The target is a minimum direct gap of 2.71 eV, within 0.20 eV, among 10 crystals of space group P6_3/mmc. Calculations with mBJ in VASP were done for one candidate at a time. Prior to the calculations reported here, each structure was relaxed with r2SCAN.

For each candidate, the known mean atomic mass is shown in the table below.

| candidate | mean atomic mass (u) |
|---|---|
| LuAlO3 | 49.99 |
| Na2CO3 | 17.66 |
| ScAlO3 | 23.99 |
| AlInCd2O5 | 49.62 |
| CaHfO3 | 53.31 |
| CaAgAs | 74.29 |
| YInCd2O5 | 56.50 |
| Zn4AlGaO7 | 36.17 |
| Li2CO3 | 12.31 |
| MoN2 | 41.32 |

The choice of candidates was guided by earlier results for crystals of space group P6_3/mmc, in which a higher mean atomic mass is mostly accompanied by a smaller minimum direct gap. The search started with MoN2, giving a minimum direct gap of 1.27 eV. The value is below the target, so the next candidate has a lower mean atomic mass. This is Zn4AlGaO7 (36.17 u), which gives 2.72 eV. This lies close enough to the target of 2.71 eV, so the search ended with this crystal after two runs.